To find the biaxial strain in the (0001) plane at which MgZnO2 (R-3m) has a band gap of 2.25 eV (within 0.02 eV), I ran PW91 calculations in FLEUR. All geometries come from an earlier relaxation with PBEsol. We can run the calculations at 0, +1.5, +3 and +4.5 % and at no other setting.

The first run, at 0 %, gives 2.70 eV. The opening run was at the limit of the settings and gave too high a value. All other settings are therefore on the same side, and +1.5 % came next. It returned 2.59 eV. The last step went the right way but not far enough, so the next run is at +3 %, further along. It gives 2.43 eV. Drawing a straight line through the last two results gives roughly +4.7 %. The next run is at +4.5 %, the nearest available setting, and gives 2.24 eV. That meets the target within the tolerance, and the search ends there.